## A target formation energy among crystals of space group F-43m

Which of 11 crystals of space group F-43m has a formation energy of -0.24 eV/atom, within 0.02 eV/atom? We calculate the formation energy for one candidate at a time, using PBEsol in the unnamed plane-wave code.

The mean atomic mass of every candidate is known beforehand and is shown below.

| candidate | mean atomic mass (u) |
|---|---|
| Fe2PtSn | 106.4 |
| FeCoRuSi | 61.0 |
| AgAu2Pd | 152.1 |
| Ga7InSb8 | 98.6 |
| TiTaAlW | 109.9 |
| ZrTaV4 | 79.3 |
| ZrNi4Sn | 74.1 |
| InFeAgPd | 96.2 |
| Al6GaBP8 | 30.6 |
| LaTbFe4 | 86.9 |
| CrFeCoGe | 59.9 |

We can make use of earlier results for crystals of space group F-43m. In those, the mean atomic mass and the formation energy mostly rise together, so a higher mean atomic mass points to a higher formation energy. The first candidate is InFeAgPd, which gives 0.02 eV/atom. Too high. To bring the value down, we move to a lower mean atomic mass. The next candidate is CrFeCoGe with 59.9 u, and it gives -0.11 eV/atom. That is too high, so next we pick a crystal with a lower mean atomic mass: Al6GaBP8, at 30.6 u. It gives -0.44 eV/atom. Let us take stock. The results so far, combined with the rule that guided our choices, say that the crystal we seek should have a mean atomic mass between 30.6 u and 59.9 u. Checking the list of untried candidates, we find none in this range. The search therefore ends without a find. For comparison, the closest value seen across three runs was -0.11 eV/atom, for CrFeCoGe.